Of 13 crystals of space group Cmmm that contain nickel, which reaches a transverse speed of sound of 2.76 km/s (tolerance 0.04 km/s)? Each candidate is calculated in turn with EAM in LAMMPS 22 Jul 2025.

Earlier calculations give the following volume per atom for the candidates.

| candidate | volume per atom (Å³) |
|---|---|
| FeCo2Ni | 11.2 |
| Fe2CoNi | 11.4 |
| Fe5Ni | 11.5 |
| Fe7NiPt8 | 12.8 |
| Fe2Ni9Pd | 11.4 |
| FeNi2Pt | 11.4 |
| Fe2CoNi2Pt3 | 12.2 |
| Fe2NiPt | 11.8 |
| Fe7Ni | 11.7 |
| FeCoNi2 | 11.1 |
| Co2NiPt | 11.8 |
| Fe2Ni2PdPt3 | 12.8 |
| CoNi2Pt | 11.6 |

Guide for the search: in crystals of space group Cmmm that contain nickel, earlier results pair a larger volume per atom mostly with a lower transverse speed of sound. For Fe2CoNi, calculated first, the result is 2.35 km/s. Being below the target, this result points to a crystal with a smaller volume per atom. FeCoNi2, whose volume per atom is 11.1 Å³, gives 2.74 km/s. This crystal meets the target within tolerance, found after two runs. End of search.